The substitution energy is calculated with r2SCAN+D3(BJ) in the unnamed plane-wave code for one candidate at a time, until one of 17 selenium-doped crystals gives 4.058 eV within 0.200 eV. Earlier calculations give the following values of change in volume per atom for the candidates.

<table>
<tr><th>candidate</th><th>crystal structure</th><th>defect</th><th>change in volume (%)</th></tr>
<tr><td>GeBiTe3</td><td>P-31m</td><td>Se-doped, cell of 30 atoms</td><td>−0.9</td></tr>
<tr><td>WS2</td><td>P6_3/mmc</td><td>Se-doped, cell of 24 atoms</td><td>0.9</td></tr>
<tr><td>GeN2</td><td>Pa-3</td><td>Se-doped, cell of 24 atoms</td><td>10.7</td></tr>
<tr><td>ZnSnP2</td><td>I-42d</td><td>Se-doped, cell of 40 atoms</td><td>0.0</td></tr>
<tr><td>CdSiAs2</td><td>I-42d</td><td>Se-doped, cell of 32 atoms</td><td>0.8</td></tr>
<tr><td>CuCSN</td><td>R3m</td><td>Se-doped, cell of 32 atoms</td><td>1.8</td></tr>
<tr><td>CaCl2</td><td>R-3m</td><td>Se-doped, cell of 48 atoms</td><td>−0.5</td></tr>
<tr><td>Nb2WMoS8</td><td>Pmm2</td><td>Se-doped, cell of 24 atoms</td><td>1.0</td></tr>
<tr><td>Sb2Te3</td><td>R-3m</td><td>Se-doped, cell of 35 atoms</td><td>−0.1</td></tr>
<tr><td>Zn2PN3</td><td>Cmc2_1</td><td>Se-doped, cell of 36 atoms</td><td>4.7</td></tr>
<tr><td>TiPdMoS6</td><td>Cm</td><td>Se-doped, cell of 27 atoms</td><td>0.8</td></tr>
<tr><td>Bi2Te3</td><td>R-3m</td><td>Se-doped, cell of 35 atoms</td><td>−0.8</td></tr>
<tr><td>Zr3Te2</td><td>I4/mmm</td><td>Se-doped, cell of 25 atoms</td><td>−1.2</td></tr>
<tr><td>LiNbO3</td><td>R3c</td><td>Se-doped, cell of 40 atoms</td><td>5.2</td></tr>
<tr><td>Sc2S3</td><td>Fddd</td><td>Se-doped, cell of 40 atoms</td><td>0.6</td></tr>
<tr><td>HfNb3O6</td><td>R-3</td><td>Se-doped, cell of 40 atoms</td><td>2.3</td></tr>
<tr><td>GeO2</td><td>P4_2/mnm</td><td>Se-doped, cell of 48 atoms</td><td>1.6</td></tr>
</table>

The choice is guided by a trend seen in earlier results for selenium-doped crystals: the change in volume per atom and the substitution energy mostly rise together.

First, Se-doped Zr3Te2 is calculated. Its substitution energy is −0.844 eV. Since the value is too low, Se-doped Zn2PN3 is calculated next for its larger change in volume per atom of 4.7 %. The result is 4.130 eV. This crystal is therefore the one that was sought, and the search ends.